### Candidates for a given volume per atom among crystals that contain ruthenium

Among 10 crystals that contain ruthenium, a crystal with a volume per atom of 10.7 Å³, within 0.1 Å³, is sought. Candidates are calculated one after the other with PBEsol in VASP. For all candidates, the mean atomic mass is known in advance. The values are given in the following table.

| candidate | structure | mean atomic mass (u) |
|---|---|---|
| FeRu | WC type | 78.46 |
| Pt3Ru3W2 | P-6m2 | 157.02 |
| Ru2Ge3 | P-4c2 | 84.01 |
| KAlRu2O6 | Imm2 | 36.42 |
| HfTiTaRuO8 | P-1 | 53.03 |
| RuPbO4 | Cmmm | 62.04 |
| CoPtRu2Si4 | Pm | 71.06 |
| ZrRuN2 | R-3m | 55.08 |
| Co6RhRu | Pmm2 | 69.70 |
| Co2Pt5RuSi8 | Cm | 88.69 |

The selection is guided by a trend seen in earlier results for crystals that contain ruthenium: where the mean atomic mass is higher, the volume per atom is mostly larger as well.

A first calculation was made for RuPbO4, giving 12.5 Å³.

The last result lies above the target, which points to a crystal with a lower mean atomic mass. HfTiTaRuO8, at 53.03 u, produces 11.3 Å³.

That is too high, so the next candidate should have a lower mean atomic mass: KAlRu2O6, with a mean atomic mass of 36.42 u. It gives 10.7 Å³.

The target of 10.7 Å³ is met by this crystal, so the search is ended here.